At what thickness of a film with (11-20) faces does the surface energy of Al2CO (P-6m2) reach 0.83 J/m², within 0.01 J/m²? We answer this with CHGNet 0.3.0 calculations in the chgnet package. Runs are limited to 3.4, 5.1, 6.9 and 8.6 Å, and no intermediate settings are available.

Starting at 3.4 Å, we obtain 0.96 J/m². At the extreme setting used first, the value was too high. Settings on one side are therefore the only ones left, and 5.1 Å was tried next. It gave 0.88 J/m².

The change was in the right direction but too small, so we move further to 6.9 Å and obtain 0.83 J/m². This lies within the tolerance, and the search is complete after three runs in total.